## Screening crystals that contain manganese for a given density

The question is which of 10 crystals that contain manganese has a density within 0.3 g/cm³ of 9.2 g/cm³. Calculations with PET-MAD-S 1.6 in UPET are made for one candidate after another.

The candidates and their known mean atomic masses are listed below.

| candidate | structure | mean atomic mass (u) |
|---|---|---|
| Mn3Ir | P6_3/mmc | 89.3 |
| LuMn4Al8 | I4/mmm | 47.0 |
| MnBiO4 | Cmcm | 54.7 |
| Mn2B | I4/mcm | 40.2 |
| VMn | CsCl type | 52.9 |
| MnBe2 | P6_3/mmc | 24.3 |
| Mn3Pt2Mo3 | P-6m2 | 105.4 |
| TaNbV3Mn | R3m | 80.3 |
| Mn2WSn | Heusler | 103.1 |
| MnRuP2 | P2_1/m | 54.5 |

Earlier results for crystals that contain manganese point to a relation between mean atomic mass and density. A higher mean atomic mass mostly comes with a higher density. The search is guided by this relation.

1. The search starts with MnBiO4, which gives 7.9 g/cm³.
2. A result that is too low calls for a higher mean atomic mass. The candidate TaNbV3Mn has 80.3 u. It yields 9.2 g/cm³.

The target was 9.2 g/cm³, and this result lies within the tolerance. This crystal is therefore the one that was sought.